Using HSE06@PBE in GPAW, we searched for the pressure at which the band gap of ZnPbSeS (P3m1) came to 1.145 eV, within 0.020 eV. The crystal structures used here had been relaxed beforehand with PBE. We were able to run the calculations at 0, 2, 4 and 6 GPa and at no other settings.

The first setting tried was 0 GPa, and the result was 1.401 eV. Since the first run had been at the end of the available settings and its value was too high, the remaining candidates all lay on one side. Running 2 GPa next gave 1.274 eV.

A linear estimate based on the last two runs gave about 4.0 GPa. The run at the nearest available setting, 4 GPa, gave 1.150 eV. This result was close enough to the target of 1.145 eV, and the search was stopped after three runs.